The task is to find, among 13 crystals of space group Pn-3m, one with a formation energy of 0.128 eV/atom within 0.020 eV/atom. Each candidate is calculated in turn with PBEsol in GPAW 26.7.0.

Given data: the volume per atom of every candidate, taken from earlier calculations.

| candidate | volume per atom (Å³) |
|---|---|
| Cd3As2 | 25.281 |
| Hg3P2 | 24.350 |
| Hg3Sb2 | 30.843 |
| Cd3Bi2 | 32.458 |
| Sn3Sb2 | 34.864 |
| Mg3P2 | 21.404 |
| Zn3As2 | 19.910 |
| Zn3Sb2 | 24.173 |
| Ag2O | 17.402 |
| Mg3CdGe2 | 21.692 |
| MgCd3Ge2 | 22.187 |
| Cu2O | 12.783 |
| Zn3P2 | 17.741 |

For crystals of space group Pn-3m, earlier results suggest that a larger volume per atom mostly comes with a higher formation energy. The candidates are picked with this in mind. First comes Ag2O. Its formation energy is −0.036 eV/atom. The result lies below the target, so Mg3CdGe2, whose volume per atom is larger at 21.692 Å³, is tried. It gives −0.189 eV/atom. Against the rule of thumb, Mg3CdGe2 moved the value away from the target. The volume per atom alone does not decide, and the search goes on. Since the value is too low, the search moves to a larger volume per atom. The choice is Cd3Bi2 (32.458 Å³), which gives 0.226 eV/atom. By a linear estimate from the last two results, the target lies at a volume per atom near 29.916 Å³. Closest among the rest is Hg3Sb2, at 30.843 Å³, which gives 0.209 eV/atom. From the last two results, a linear estimate points to a volume per atom of about 23.148 Å³. Of the remaining crystals, MgCd3Ge2, at 22.187 Å³, is nearest. It gives 0.003 eV/atom. Next comes Cd3As2, whose volume per atom of 25.281 Å³ is nearest to 27.439 Å³, where a straight line through the last two results reaches the target. It gives 0.118 eV/atom. The calculation for Cd3As2 gives 0.118 eV/atom, which meets the target. In total, six runs were made.